This section searches 10 point defects in crystals that contain cadmium for a defect formation energy of 3.81 eV within 0.10 eV. Each candidate is calculated in turn with SevenNet-0+D3(BJ) in SevenNet. The following table shows the outward shift of the neighbours of each candidate, taken from earlier calculations.

| candidate | crystal structure | defect | mean outward shift of neighbours (Å) |
|---|---|---|---|
| Cd3SeS2 | P3m1 | S vacancy (site 4 of 4), cell of 35 atoms | -0.17 |
| MgZn2CdS4 | P3m1 | Cd vacancy, +1.5% biaxial strain in the (0001) plane, cell of 31 atoms | -0.25 |
| Zn3CdO4 | P3m1 | Zn vacancy (site 3 of 3), cell of 31 atoms | 0.20 |
| Zn4CdS5 | R3m | Zn vacancy (site 1 of 4), cell of 29 atoms | -0.12 |
| CdHgTeS | R3m | Hg vacancy, cell of 27 atoms | -0.14 |
| Zn3CdHg3Te7 | R3m | Zn-on-Hg antisite (site 2 of 3), cell of 42 atoms | -0.16 |
| ZnCdO2 | R3m | O vacancy (next to 3 Cd and 1 Zn), cell of 27 atoms | -0.18 |
| ZnCdSn2O6 | R3 | O vacancy (4-fold site), cell of 39 atoms | -0.01 |
| ZnCdTe2 | P-4m2 | Cd vacancy, cell of 31 atoms | -0.38 |
| Cd4TeSe3 | P-43m | Se vacancy, cell of 31 atoms | -0.03 |

The choice follows a trend from earlier results for point defects in crystals that contain cadmium: where the outward shift of the neighbours is larger, the defect formation energy is mostly higher as well.

1. We begin with the Zn-on-Hg antisite in Zn3CdHg3Te7, which gives -0.61 eV.
2. To bring the result up, we take a crystal with a larger outward shift of the neighbours, namely the O vacancy in ZnCdSn2O6 at -0.01 Å. Its result is 3.76 eV.

This crystal is the one the search looks for, so it ends here.